Which of 11 point defects in crystals that contain oxygen has a defect formation energy of 1.97 eV, within 0.30 eV? The defect formation energy is calculated with PBE in Quantum ESPRESSO, one candidate at a time.

Earlier calculations give the outward shift of the neighbours of each candidate, listed in the table below.

| candidate | crystal structure | defect | mean outward shift of neighbours (Å) |
|---|---|---|---|
| BaTiO3 | P4mm | Ba vacancy, −1% biaxial strain in the (001) plane, cell of 39 atoms | 0.05 |
| MgZnSiO4 | Imma | Si-on-Zn antisite, cell of 28 atoms | 0.15 |
| LiTa2AgO6 | R3 | Ta vacancy (site 2 of 2), cell of 39 atoms | 0.17 |
| SrCaC2O6 | Pmc2_1 | O vacancy (site 1 of 4), cell of 39 atoms | -0.41 |
| Zr3HfO8 | P1 | Hf-on-Zr antisite (site 3 of 3), cell of 36 atoms | -0.01 |
| Zr10Al6O | P-31m | Al vacancy, cell of 33 atoms | -0.05 |
| SrO | rock salt | O vacancy, cell of 31 atoms | 0.06 |
| HfIrRu2O8 | Pmmm | O vacancy (next to 1 Hf and 2 Ru), cell of 23 atoms | -0.01 |
| BaZrO3 | cubic perovskite | Ba-on-Zr antisite, cell of 35 atoms | 0.25 |
| Li2TaNbO6 | R3 | Li vacancy (site 1 of 2), cell of 39 atoms | 0.11 |
| Mg2ZnCdO4 | P4/mmm | O vacancy (next to 4 Mg and 2 Zn), cell of 31 atoms | 0.00 |

To pick the next candidate, we use a trend seen in earlier results for point defects in crystals that contain oxygen: a larger outward shift of the neighbours mostly comes with a higher defect formation energy.

We start with the Ba vacancy in BaTiO3. Its defect formation energy comes out as 8.13 eV.

That is too high, so the next candidate should have a smaller outward shift of the neighbours: the Al vacancy in Zr10Al6O, with -0.05 Å. It gives 2.16 eV.

The search among the candidates therefore ends with this crystal, whose result lies within the tolerance.